Here's the question. At what share of Os replaced by Ni does the density of AlOs (CsCl type) reach 6.4 g/cm³, within 0.4 g/cm³? We answer it with PBEsol calculations in VASP 6.6.1. We can't pick any setting we like. We can run at 0, 25, 50, 75 and 100 %, and only there.

We start at 25 %. That gives 11.7 g/cm³. We're above the target. Which way to move? One run can't say. So we try 0 %, and get 13.4 g/cm³. That moved us away from the target. So next is 75 %, on the other side. We get 8.0 g/cm³. A linear estimate from the last two runs says about 97 %. Closest available is 100 %. It gives 6.1 g/cm³. Close enough to 6.4 g/cm³. We can stop.